## Finding the right share of O replaced by S for a chosen lattice parameter a in CuO (single layer)

At which share of O replaced by S does the lattice parameter a of CuO (single layer) reach 3.798 Å, within 0.030 Å? Calculations with PBEsol in VASP 6.6.1 can answer this. Runs were possible at a fixed set of settings only. These were 0, 25, 50, 75 and 100 %.

At 50 %, the calculation gives 4.148 Å. That is too high. One run does not show which way to go, so we try 75 %. It gives 4.278 Å. The value moved away from the target. The next run is at 25 %, in the other direction. The result is 3.973 Å. This is closer, but not there yet. We push on to 0 % and get 3.813 Å. That is within the tolerance, and the search ends.